# A target minimum direct gap among crystals that contain zinc

The search covers 11 crystals that contain zinc and seeks a minimum direct gap of 1.4 eV, within 0.1 eV. The minimum direct gap of each candidate is calculated separately with PBE in VASP. Earlier calculations give the mean nearest-neighbour distance of each candidate, listed in the following table.

| candidate | structure | mean nearest-neighbour distance (Å) |
|---|---|---|
| Mg2Zn2TeSeS2 | P1 | 2.4527 |
| ZnPbS2 | R-3m | 2.7030 |
| Zn3Cd3TeS5 | P3m1 | 2.4364 |
| Sc2Zn2O5 | P6_3/mmc | 2.0143 |
| CaZn2SnO4 | C2/m | 2.1935 |
| Zn3Be2Hg3S8 | P3m1 | 2.3150 |
| MgHfZn3O6 | R3m | 2.0229 |
| ZnF2 | fluorite | 2.2006 |
| Zn6SnTe6Se | Cm | 2.6724 |
| ZnPtSe2 | C2/m | 2.4361 |
| ZnCdF4 | I4_1/a | 2.0250 |

Within crystals that contain zinc, earlier results link a larger mean nearest-neighbour distance to a smaller value of minimum direct gap in most cases. The candidates are chosen accordingly.

The calculation for MgHfZn3O6, taken first, yields 1.7 eV.

To bring the value down, the next candidate is ZnCdF4, with a larger mean nearest-neighbour distance of 2.0250 Å. Its result is 3.4 eV.

With ZnCdF4, the result moved away from the target. The mean nearest-neighbour distance is therefore not all that counts, and further candidates are needed. To bring the value down, the next candidate is ZnPtSe2, with a larger mean nearest-neighbour distance of 2.4361 Å. Its result is 1.0 eV.

From a linear estimate, the target corresponds to a mean nearest-neighbour distance of about 2.3676 Å. The search continues with Zn3Be2Hg3S8, whose mean nearest-neighbour distance of 2.3150 Å is nearest, and obtains 0.3 eV.

Contrary to the rule of thumb, Zn3Be2Hg3S8 lies further from the target than the previous candidate. Other factors besides the mean nearest-neighbour distance evidently matter, and the search goes on. To raise the value, the next candidate is CaZn2SnO4, with a smaller mean nearest-neighbour distance of 2.1935 Å. Its result is 1.3 eV.

The crystal therefore meets the requirement, and no further candidate is examined.